Matching a target band gap within crystals of space group Cm that contain oxygen

Using PBE in VASP 6.6.1, we compute the band gap of 11 crystals of space group Cm that contain oxygen one by one until a candidate reaches 2.93 eV within 0.10 eV.

For each candidate, the formation energy is known from earlier calculations, as the following table shows.

| candidate | formation energy (eV/atom) |
|---|---|
| NbVMoO6 | -2.23 |
| BeCu3O4 | -0.96 |
| Tl6SbAsO6 | -0.85 |
| Mg3CdO4 | -2.22 |
| MnZnCd2O4 | -1.17 |
| HfSnSO3 | -2.02 |
| Mg2Al3InO8 | -2.62 |
| Ba3SrI4O2 | -2.25 |
| YSc3ZrHfO10 | -3.54 |
| Zn2HgO3 | -0.99 |
| RbLaZrHfO6 | -3.24 |

The choice of candidates follows a trend seen in earlier results for crystals of space group Cm that contain oxygen. In these, a higher formation energy usually comes with a smaller band gap. We start with YSc3ZrHfO10 and obtain a band gap of 4.44 eV. This is too high, so we turn to a crystal with a higher formation energy: Mg2Al3InO8, with a formation energy of -2.62 eV/atom, gives 2.89 eV. This makes it the crystal sought, and the search stops here.